**Searching crystals that contain zinc for a chosen transverse speed of sound**

The task is to find a crystal with a transverse speed of sound of 1.75 km/s, within 0.08 km/s. There are 10 crystals that contain zinc to choose from. We calculate them one by one with MACE-MPA-0 in MACE. For each candidate, earlier calculations provide the volume per atom. The following table collects them.

```
candidate             volume per atom (Å³)
ZnPt5Si (P4/mmm)                    15.409
Zn2SeO (P3m1)                       17.696
Mg2Zn3CdO6 (P31m)                   12.964
Mg5ZnS6 (Cmmm)                      17.564
Eu3Zn6AsP5 (P31m)                   20.202
MgZnCdTeSe2 (Cmc2_1)                29.005
MgZn2CdTe4 (Cm)                     32.776
MgZn2P2 (P-3m1)                     17.901
MgZn2O3 (P3m1)                      12.320
ScZn2PN4 (I-4)                      11.567
```

For crystals that contain zinc, earlier results link volume per atom and transverse speed of sound. Where the volume per atom is larger, the transverse speed of sound is mostly lower. This helps us pick candidates.

The first candidate is ZnPt5Si. Its transverse speed of sound comes out as 2.00 km/s.

The value is above the target. Next comes Mg5ZnS6, whose volume per atom is larger at 17.564 Å³. The result is 3.96 km/s.

Against the rule of thumb, Mg5ZnS6 takes us away from the target. The volume per atom is not the only factor. The search continues. As the result is too high, MgZn2CdTe4 is taken next, its volume per atom of 32.776 Å³ being larger. The calculation gives 1.77 km/s.

So this is the crystal we were looking for.